Calculations with MACE-MPA-0 in MACE were run for NiAg11Sn3Sb (Pm) to find the biaxial strain in the (100) plane giving a volume per atom of 18.74 Å³, within 0.01 Å³. Only the settings -3, -2, -1 and 0 % were accessible to the calculations.

The search began with a run at 0 % and a result of 19.02 Å³. The value at that point was too high. Since stretching a crystal usually gives it more volume, the next run used -2 %, which gave 18.83 Å³. A linear estimate from the last two runs put the target at about -2.9 %, so we ran at -3 %, the closest setting available. It gave 18.74 Å³. This was close enough to the target, and we stopped the search at that point.